Finding the biaxial strain in the (100) plane that gives Lu4NbAlO10 (Cc) the wanted band gap

Using r2SCAN in the unnamed plane-wave code, we look for the biaxial strain in the (100) plane at which the band gap of Lu4NbAlO10 (Cc) equals 3.80 eV to within 0.01 eV. Each crystal structure was first relaxed with PBE, and the calculations started from these geometries. Keep in mind that calculations are available only at -3.6, -2.4, -1.2 and 0 %, so the answer has to be one of these settings.

Starting at 0 %, we find 3.94 eV. Result of the first run, at an extreme setting: too high. Settings on one side are therefore excluded, and -2.4 % is run next. It gives 3.83 eV.

A linear estimate from the last two points puts the target near -3.1 %. We take the closest setting, -3.6 %, and obtain 3.79 eV. This is within the tolerance, so the search stops here.